Selecting among crystals that contain tungsten by formation energy

The aim is a crystal among 9 crystals that contain tungsten whose formation energy is -0.444 eV/atom, within 0.030 eV/atom. The formation energy is obtained with rev-vdW-DF2 in Quantum ESPRESSO 7.5 for one candidate after another. The candidates and their known mean atomic masses are:

| candidate | mean atomic mass (u) |
|---|---|
| WMo3Te3Se5 (P3m1) | 104.1 |
| ReWTe4 (P2_1/m) | 146.7 |
| WMo3Te2S6 (Pm) | 76.6 |
| W4Te7Se (Cm) | 142.3 |
| PtWS4 (C2/m) | 84.5 |
| Ta3WTe6Se2 (P3m1) | 137.5 |
| Nb2W2TeSe4S3 (Cm) | 91.1 |
| WSbCl (P-6m2) | 113.7 |
| WMo3Se8 (Pmm2) | 92.0 |

Among crystals that contain tungsten, a higher mean atomic mass has mostly gone with a higher formation energy in earlier results. The search uses this to pick the next candidate.

WMo3Te2S6 comes first and gives a formation energy of -0.784 eV/atom.

This is too low, so a crystal with a higher mean atomic mass is next: WMo3Te3Se5, at 104.1 u. It gives -0.441 eV/atom.

This crystal meets the target of -0.444 eV/atom, so the search stops here.